This search covered 12 crystals that contain niobium and sought a formation energy of -1.307 eV/atom, within 0.080 eV/atom. Each candidate was calculated individually with r2SCAN using the unnamed plane-wave code. Earlier calculations had provided the volume per atom for every candidate, as summarised in the following table.

| candidate | volume per atom (Å³) |
|---|---|
| NbIr (P4/mmm) | 15.85 |
| TaNb3N4 (Pmm2) | 10.84 |
| NbBiO4 (Cmmm) | 14.12 |
| Sr3Nb2O8 (R-3m) | 15.68 |
| NbRe (Cmme) | 16.24 |
| Nb6C5N (C2/m) | 11.20 |
| HfTa2Nb2C5 (R3m) | 11.41 |
| NbAl5Rh4 (P4/mmm) | 13.89 |
| Hf2TaNbGe4 (Pmmm) | 17.66 |
| Nb3Ni (Pm-3n) | 16.29 |
| LiNbSe3 (R3c) | 22.48 |
| Nb3W (Fm-3m) | 17.35 |

The selection relied on a trend observed earlier for crystals that contain niobium: where the volume per atom was larger, the formation energy was mostly higher as well. First, -0.817 eV/atom was obtained for HfTa2Nb2C5. The result exceeded the target, so a candidate with a smaller volume per atom was calculated next. For TaNb3N4, with 10.84 Å³, the result was -1.336 eV/atom. This crystal was accordingly the one sought, and no further candidates were examined after two runs.